The aim here is to find the strain along [001] under uniaxial stress for which Fe3Co (Cmmm) has a transverse strain of -0.23 %, within 0.04 %, using LDA calculations in VASP 6.6.1. Runs are limited to -1.5, -0.75, +0.75 and +1.5 %, and no intermediate settings are available.

A first calculation is made at +1.5 % and gives -0.39 %. So far the value is too low. It is known that a crystal that is stretched in one direction usually shrinks across it. The search therefore moves to +0.75 %, which gives -0.20 %. The deviation from the target is now within the tolerance. In all, two runs were made. Interpolated between the calculated points, -0.23 % is reached at about +0.868 %.